For NaGa2AgTe4 (I-4), find the biaxial strain in the (001) plane that gives a volume per atom of 31.40 Å³, to within 0.02 Å³. You compute each setting with WC in GPAW 26.7.0. For this task, you pick your runs from -2.25, -1.5, -0.75 and 0 % and from nothing else.

You start at 0 % and obtain 31.72 Å³. So far the result is too high. We know that stretching a crystal usually gives it more volume. This tells us which side to search, and the next run uses -1.5 %, which gives 31.52 Å³.

A straight line through the two latest points meets the target at roughly -2.40 %. At -2.25 %, the nearest setting, the result is 31.39 Å³. With this result the search is complete.

Here are all the runs so far, listed in the order in which they were done.

| strain (%) | volume per atom (Å³) |
|---|---|
| 0 | 31.72 |
| -1.5 | 31.52 |
| -2.25 | 31.39 |